# Adjusting the biaxial strain in the (001) plane to set the minimum direct gap of Sn2OF2 (C2/m)

The question was at which biaxial strain in the (001) plane the minimum direct gap of Sn2OF2 (C2/m) would reach 2.73 eV, within 0.01 eV. Calculations with r2SCAN+rVV10 in VASP were used to answer it. All structures used here had first been relaxed with rev-vdW-DF2. No settings other than -1, -0.5, 0, +0.5 and +1 % could be used for the runs.

The first run, at 0 %, gave 2.80 eV.

As the result lay above the target and the direction was not yet known, a second run was made at -0.5 %. This gave 2.77 eV.

The last two runs, joined by a straight line, pointed to about -1.17 %. The next run was therefore made at -1 %, the nearest setting available, and gave 2.73 eV.

It fell within the tolerance, so the search stopped at this point.

The following table gathers all the runs in the order in which they were made.

```json
[
  {"strain (%)": 0, "minimum direct gap (eV)": 2.80},
  {"strain (%)": -0.5, "minimum direct gap (eV)": 2.77},
  {"strain (%)": -1, "minimum direct gap (eV)": 2.73}
]
```